Here is how I looked for the biaxial strain in the (0001) plane that brings the volume per atom of SiGe3 (P3m1) to 21.573 Å³, within 0.050 Å³. All runs used PBEsol in GPAW 26.7.0. Runs are possible at -1.5, -0.75, 0, +0.75 and +1.5 % and at no setting in between.

First I tried 0 % and got 22.143 Å³. With the current value too high, and given that stretching a crystal usually gives it more volume, the sensible next step was −1.5 %. It produced 21.603 Å³. This lands close enough to the target of 21.573 Å³, and the search ended after two runs.